The task is to locate the biaxial strain in the (001) plane for which the maximum lasting d-shell moment of Mn2Al3Co (P4/mmm) equals 2.170 μB, with a tolerance of 0.010 μB. All runs use PBEsol+DMFT in w2dynamics 1.1.5 on the bands of Quantum ESPRESSO 7.5. The calculations start from structures previously relaxed with PBEsol. The calculations assume a paramagnet at 600 K. Calculations are available only at -3, -1.5, 0, +1.5 and +3 %, so the question can be answered only for these settings.

The first run, at 0 %, gives 2.206 μB. A second run at +3 % serves to find the direction, as the first value is too high. This run yields 2.015 μB. Between 0 % and +3 % the value passes the target, so the calculation continues at +1.5 %, giving 2.175 μB. After three runs, the setting +1.5 % yields 2.175 μB, which meets the target of 2.170 μB.